This memo sets out a search for the share of Li replaced by K giving LiNbO3 (R3c) a mean nearest-neighbour distance of 1.92 Å within 0.01 Å, using LDA calculations in SIESTA. Calculations can only be run at the following settings: 0, 25, 50, 75 and 100 %.

Starting at 100 %, the value obtained is 2.09 Å.

Because the first setting was at the edge of the range and its value was too high, the remaining settings all lie in one direction. 50 % follows and returns 1.99 Å.

A straight line through the last two runs suggests 15 %. The nearest setting that can be used is 25 %, giving 1.96 Å.

That was in the right direction but short of the target. Going further, to 0 %, gives 1.92 Å.

The result is within tolerance of the target of 1.92 Å, and the search closes here.